Which of 14 crystals that contain gallium has a band gap of 1.837 eV, within 0.100 eV? I calculate the band gap candidate by candidate with rSCAN in GPAW. I took the crystal structures from a previous relaxation with PBEsol.

Known beforehand is the mean atomic mass of each candidate, as listed here:

```
candidate    structure  mean atomic mass (u)
GaInO3             R3c                 46.51
ScGaAs2           P3m1                 66.13
GaInAsP           P3m1                 72.61
Ga2HgS4           Ama2                 66.90
GaInSbAs          P3m1                 95.31
AlGaInP3          Imm2                 50.74
AlGa2As2P           Pm                 57.87
Ga3AlN4          P-43m                 36.52
LiGaS2           P-3m1                 35.20
AlGaCu2Te4         I-4                 91.77
AlGa3In2As6       P31m                 76.28
Al2GaN3           P3m1                 27.62
MnGa4FeO8        F-43m                 36.98
GaIn3SbP3         Pmm2                 78.61
```

In earlier results for crystals that contain gallium, the ones with a higher mean atomic mass have mostly shown a smaller band gap. This guides which candidate I try next.

For the first candidate, MnGa4FeO8, the result is 0.000 eV.

With the result below the target, I go to a lower mean atomic mass and calculate Al2GaN3 (27.62 u). It gives 3.678 eV.

From a straight line through the previous two points, I expect the target at a mean atomic mass of roughly 32.31 u. I calculate LiGaS2 (35.20 u), the nearest one left, and obtain 1.819 eV.

That matches the target of 1.837 eV within the tolerance, and I stop after three runs.